In this example we had 15 crystals that contain magnesium and wanted to find one with a minimum direct gap of 2.88 eV, within 0.20 eV. We calculated the minimum direct gap with PBE+D3(BJ) in CP2K, one candidate at a time. The structures used here came from an earlier relaxation with PBE. We already had the mean atomic mass of all candidates, as shown in the table below.

\begin{tabular}{lrr}
\hline
candidate & structure & mean atomic mass (u) \\
\hline
Mg6SeS5 & P3m1 & 32.1 \\
Mg6ZnSnSe8 & C2/m & 60.1 \\
MgZn2Cd3O6 & Cm & 49.0 \\
MgZnO2 & P3m1 & 30.4 \\
MgZn5O6 & P31m & 37.3 \\
Mg8Te3SeS4 & P3m1 & 49.0 \\
MgSiN2 & Pna2\_1 & 20.1 \\
MgZn4O5 & R3m & 36.6 \\
Mg3ZnO4 & C2/m & 25.3 \\
Mg2ZnO3 & Immm & 27.0 \\
MgZn3S4 & R-3m & 43.6 \\
Li6MgO4 & P6\_3mc & 11.8 \\
Ba2MgB6O12 & R-3 & 26.5 \\
Mg4CdSe5 & I-4m2 & 60.4 \\
Mg3Zn2O5 & Immm & 28.4 \\
\hline
\end{tabular}

Our choice was guided by earlier results for crystals that contain magnesium. In those, a higher mean atomic mass had mostly come with a smaller minimum direct gap.

Our first calculation was for MgZn3S4, which gave 0.45 eV.

Since the value was too low, the next candidate needed a lower mean atomic mass. We took MgSiN2 (20.1 u), which gave 4.38 eV.

From a linear estimate through the last two points, the target lay near a mean atomic mass of 29.1 u. The nearest candidate left was Mg3Zn2O5, with 28.4 u. Its result was 2.77 eV.

The value lay within the tolerance, so this crystal was the one, and the search was complete after three runs.